# Finding the strain along [111] under uniaxial stress that gives SiC (rock salt) a chosen maximum zone-centre phonon frequency without LO shift

At which strain along [111] under uniaxial stress does the maximum zone-centre phonon frequency without LO shift of SiC (rock salt) reach 420 cm⁻¹, within 3 cm⁻¹? Calculations with PET-OMat-S in UPET 0.3.1 answer this. Calculations are available only at 0, +1.2, +2.4 and +3.6 %.

The first result, at +3.6 %, is 352 cm⁻¹.

Too low at the end of the range: the first run leaves only one side to search. Running +2.4 % next gives 378 cm⁻¹.

By a straight line through the last two points the target lies at about +0.5 %. The run at 0 %, nearest to it, gives 419 cm⁻¹.

The result is within the tolerance, and no further run is needed.